The density of Ba2MnCrO6 (P-3m1) is to be brought to 5.60 g/cm³, within 0.01 g/cm³, by choosing the biaxial strain in the (0001) plane. Each run is a PET-OMat-S calculation in UPET 0.3.1. We may carry out runs at -1, 0, +1 and +2 % and at no intermediate or additional settings.

Starting at 0 %, the calculation gives 5.49 g/cm³.
The current result is too low. Given that stretching a crystal usually lowers its density, -1 % is the sensible next choice, and it yields 5.59 g/cm³.
That lies within the tolerance, and the search is complete after two runs.